Among 11 crystals of two elements, one with a Debye temperature of 832.89 K, within 30.00 K, is sought. Calculations use CHGNet 0.3.0 in the chgnet package, one candidate per run.

The candidates and their known mean atomic mass values are as follows.

\begin{tabular}{lrr}
\hline
candidate & structure & mean atomic mass (u) \\
\hline
Si5Ge3 & Amm2 & 44.8 \\
TlAs & zinc blende & 139.7 \\
Al2O3 & R3m & 20.4 \\
CdPd & WC type & 109.4 \\
AlIr & CsCl type & 109.6 \\
NbCo3 & Cu3Au type & 67.4 \\
GeO2 & P4\_12\_12 & 34.9 \\
Si3N4 & P6\_3/m & 20.0 \\
CaNi5 & P6/mmm & 55.6 \\
ZnF2 & Pbcn & 34.5 \\
Si2Sn & P3m1 & 58.3 \\
\hline
\end{tabular}

Earlier results for crystals of two elements show that a higher mean atomic mass mostly goes with a lower Debye temperature. This guides the choice among crystals of two elements.

1. Starting with AlIr, the calculated Debye temperature is 295.64 K.
2. To raise the value, a crystal with a lower mean atomic mass is taken: Al2O3, at 20.4 u. Its result is 788.96 K.
3. Since the value falls short of the target, Si3N4 is chosen next for its lower mean atomic mass of 20.0 u. Result: 821.78 K.

This is the crystal sought, and the search ends.